Finding a crystal with a given defect formation energy among point defects in crystals that contain magnesium

Among 12 point defects in crystals that contain magnesium, the one with a defect formation energy of 11.00 eV is to be found, to within 0.30 eV. The candidates are calculated one at a time in SevenNet 0.13.0 with SevenNet-l3i5. The table below gives the outward shift of the neighbours for each candidate, as obtained in earlier calculations.

| candidate | crystal structure | defect | mean outward shift of neighbours (Å) |
|---|---|---|---|
| Mg2SiSnN4 | C2 | Mg-on-Si antisite, cell of 32 atoms | 0.25 |
| Mg4HfTiO8 | C2/m | Ti-on-Mg antisite (4-fold site), cell of 28 atoms | -0.10 |
| MgTaNbO6 | P4_2nm | Ta-on-Nb antisite, cell of 36 atoms | -0.01 |
| RbMgF3 | cubic perovskite | Mg vacancy, cell of 34 atoms | 0.26 |
| MgZn3HgS5 | R3m | S vacancy (next to 3 Hg and 1 Zn), cell of 29 atoms | -0.34 |
| MgZnO2 | P3m1 | O vacancy (next to 4 Zn), cell of 31 atoms | -0.20 |
| MgZn4CdO6 | Cm | Mg-on-Zn antisite (site 3 of 4), cell of 24 atoms | -0.01 |
| MgCu2 | cubic Laves | Cu vacancy, cell of 23 atoms | -0.04 |
| MgGaInO4 | R3m | O vacancy (next to 3 In and 1 Mg), cell of 27 atoms | 0.02 |
| NaMgF3 | Pnma | F vacancy (4-fold site), cell of 39 atoms | 0.18 |
| MgSnSb2 | R3m | Mg vacancy, cell of 27 atoms | -0.42 |
| Mg2Mn2N | P4/mmm | Mg vacancy, cell of 29 atoms | -0.79 |

Earlier results for point defects in crystals that contain magnesium show that those with a larger outward shift of the neighbours mostly have a higher defect formation energy. This is used to guide the choice of the next candidate.

First, the Mg vacancy in MgSnSb2 is calculated, and a value of 1.52 eV is found. This result is too low, so a crystal with a larger outward shift of the neighbours is chosen next: the Mg vacancy in RbMgF3, whose outward shift of the neighbours is 0.26 Å. It gives 11.14 eV. This crystal is therefore the one that was looked for, and the search is complete.